# Finding the strain along [110] under uniaxial stress that gives SiC (zinc blende) a set density

VASP calculations with PBEsol guide the search. The target is a density of 3.180 g/cm³ for SiC (zinc blende), within 0.004 g/cm³. We vary the strain along [110] under uniaxial stress. The runs exist for -2, -1, 0, +1 and +2 %, and for no other settings.

Run one uses 0 % and yields 3.215 g/cm³.

Our current result is too high. Because stretching a crystal usually lowers its density, we choose +2 % next. That run gives 3.172 g/cm³.

The target falls between the runs at 0 % and +2 %. We test +1 % in between. The result is 3.193 g/cm³.

Two neighbouring settings, +1 % and +2 %, enclose the target of 3.180 g/cm³. Still, both results miss the tolerance, and no setting lies between them. We take +2 % as the closest, at 3.172 g/cm³. The straight-line estimate for the target is about +1.6 %.

Read the table from top to bottom to follow the runs as they happened.

\begin{tabular}{lr}
\hline
strain (\%) & density (g/cm³) \\
\hline
0 & 3.215 \\
2 & 3.172 \\
1 & 3.193 \\
\hline
\end{tabular}